My aim was to find the pressure for which the density of VNi2 (Immm) comes to 8.218 g/cm³ with an accuracy of 0.010 g/cm³. I did this with PBE in VASP 6.6.1. My calculations are limited to the settings 0, 1.5, 3 and 4.5 GPa.

For a starting point I chose 0 GPa. This gave 8.128 g/cm³. Because pressure raises the density, and my value was too low, I tried 1.5 GPa next and obtained 8.186 g/cm³. A straight line through the last two runs reaches the target at about 2.3 GPa. The nearest setting I could use was 3 GPa, and it gave 8.242 g/cm³. I found no setting that works. The neighbouring settings 1.5 GPa and 3 GPa give results on either side of 8.218 g/cm³, yet both are outside the tolerance. Of the two, 3 GPa comes closest with 8.242 g/cm³, and a linear estimate puts the target at about 2.4 GPa.

For reference, the table gives each of these runs in the sequence I ran them.

| pressure (GPa) | density (g/cm³) |
|---|---|
| 0 | 8.128 |
| 1.5 | 8.186 |
| 3 | 8.242 |